**A target maximum zone-centre phonon frequency without LO shift sought within crystals that contain tin**

The question addressed here is which of 13 crystals that contain tin reaches a maximum zone-centre phonon frequency without LO shift of 708.33 cm⁻¹, with a tolerance of 30.00 cm⁻¹. It is answered by calculating the maximum zone-centre phonon frequency without LO shift with MACE-MPA-0 in MACE 0.3.16, candidate by candidate. Earlier calculations provide the mean nearest-neighbour distance for every candidate, as given in the following table.

| candidate | mean nearest-neighbour distance (Å) |
|---|---|
| Li2SnPb (P4/mmm) | 3.05 |
| SrTi2SnO6 (Fm-3m) | 2.14 |
| NiCu3Au2Sn2 (Pm) | 2.69 |
| Si4Ge2SnC3 (P3m1) | 2.15 |
| MgZn4SnO6 (P3m1) | 2.02 |
| ZrSnSe4 (Imma) | 2.73 |
| MoSnSe4 (Imma) | 2.61 |
| SiGeSn2O8 (P3m1) | 1.77 |
| InCoSn2 (P-6m2) | 2.68 |
| SnPbBi2O6 (R32) | 2.16 |
| ZrHf2SnO8 (C2/m) | 2.20 |
| Cu6Ag6Sn3Sb (Pmm2) | 2.79 |
| Mg4HfSnO8 (P2/m) | 2.06 |

For crystals that contain tin, previous results show a tendency for the maximum zone-centre phonon frequency without LO shift to be lower where the mean nearest-neighbour distance is larger. This is used to guide the search. For the first candidate, ZrSnSe4, the calculation yields 192.95 cm⁻¹. With the value too low, Mg4HfSnO8 is chosen next for its smaller mean nearest-neighbour distance of 2.06 Å. The calculation returns 688.76 cm⁻¹. This lies within the tolerance around the target of 708.33 cm⁻¹, so this crystal is the one sought. The search required two runs.